The question to be answered is at which biaxial strain in the (11-20) plane the density of GaN (wurtzite) reaches 6.24 g/cm³, within 0.01 g/cm³. It is answered by calculations with PBEsol in Quantum ESPRESSO. Calculations can be carried out at the following settings only: -1.6, -0.8, 0, +0.8 and +1.6 %.

A first run is made at 0 %, and a value of 6.11 g/cm³ is obtained. The next setting is fixed by the observation that stretching a crystal usually lowers its density. As the present value is too low, the run is made at −1.6 %. It gives 6.24 g/cm³. The target of 6.24 g/cm³ is thus met within the tolerance, and the search is complete after two runs.